## Which of the crystals that contain tungsten has the wanted formation energy?

The task: find, among 12 crystals that contain tungsten, a crystal whose formation energy is -0.4043 eV/atom, within 0.0400 eV/atom. Each candidate gets its own PET-OMAD-S calculation in UPET 0.3.1. The table lists the mean nearest-neighbour distance of every candidate, taken from earlier calculations.

```
candidate         mean nearest-neighbour distance (Å)
AgPtW2 (Pmm2)                                   2.719
PtWMo2 (P4/mmm)                                 2.771
NbW2CN2 (P-6m2)                                 2.184
Nb2WCN2 (P3m1)                                  2.187
WMoB4 (R-3m)                                    1.931
WMoN2 (Pmm2)                                    2.164
Ta2W2Si5Ge3 (Pm)                                2.650
W4SiGe5 (Imm2)                                  2.512
WS2 (rutile)                                    2.355
TaWGe (P3m1)                                    2.660
TaAl2W (P4/mmm)                                 2.753
Ti3W (R-3m)                                     2.739
```

Earlier results for crystals that contain tungsten show that those with a larger mean nearest-neighbour distance mostly have a higher formation energy. We use this to guide the choice.

First we calculate W4SiGe5, which gives a formation energy of 0.8420 eV/atom. Too high. A smaller mean nearest-neighbour distance should help, so we try WMoB4 (1.931 Å) and get -0.4323 eV/atom. With this crystal the search is complete after two runs, since it is the one we are looking for.